**Selecting one of the crystals that contain gallium by its formation energy**

Which of 10 crystals that contain gallium has a formation energy of -0.27 eV/atom, within 0.05 eV/atom? The formation energy is calculated for one candidate at a time with PBEsol in VASP.

Earlier calculations give the volume per atom for every candidate, as the following table shows.

```
candidate    structure  volume per atom (Å³)
Ga2In3Sb5           C2                32.082
ZrHf5Ga2N2          Cm                16.120
GaFe2O4         spinel                10.446
GaIn4N5           Imm2                14.609
ScAl3Ga4O12         R3                 9.511
YGa4N5            R-3m                10.390
Ga5InAs6          Pmm2                23.570
Ga3In2As5          R3m                24.905
Lu3Mn3Ga2Si        P-6                17.218
GaIn3Sb4          Pmm2                33.069
```

Among crystals that contain gallium, a larger volume per atom has mostly gone together with a higher formation energy in earlier results. The search uses this as a guide.

We start with Ga2In3Sb5. Its formation energy comes out as -0.09 eV/atom.

Since the value is too high, the next crystal should have a smaller volume per atom. The choice is Ga3In2As5, at 24.905 Å³, and it yields -0.24 eV/atom.

With this the search is complete. This crystal meets the target of -0.27 eV/atom within the tolerance.